For CdH2O2 (P-3m1), the number of layers giving an electron affinity of 2.70 eV within 0.02 eV is searched for, using optB88-vdW as implemented in CP2K. The settings considered here are restricted to 1, 2, 3 and 4 layers.

The search is begun at 1 layer, where 2.15 eV is found. The first calculation used the setting at one end of the range and gave a value below the target. The search was accordingly restricted to the remaining side, where 2 layers yielded 2.53 eV. Since the target was approached but not reached, the setting is moved further, to 4 layers, resulting in 2.71 eV. The result is therefore sufficiently close to the target of 2.70 eV, and no further runs were needed.